**Finding the biaxial strain in the (001) plane that gives AlGa3AsP3 (Cm) a chosen density**

The aim is to find the biaxial strain in the (001) plane at which AlGa3AsP3 (Cm) has a density of 3.62 g/cm³, within 0.01 g/cm³. Each run is a GFN1-xTB calculation in tblite. A run can be set up at -1.5, 0, +1.5 and +3 %, but not at any other setting.

The search starts at -1.5 %. The result is 3.81 g/cm³. So far the result is too high. It is known that stretching a crystal usually lowers its density. This points to 0 % as the next setting, which gives 3.74 g/cm³. A straight line through the last two points crosses the target at about +2.6 %. Of the available settings, +3 % is nearest. It gives 3.62 g/cm³. That meets the target within the tolerance, so the search finishes with three runs.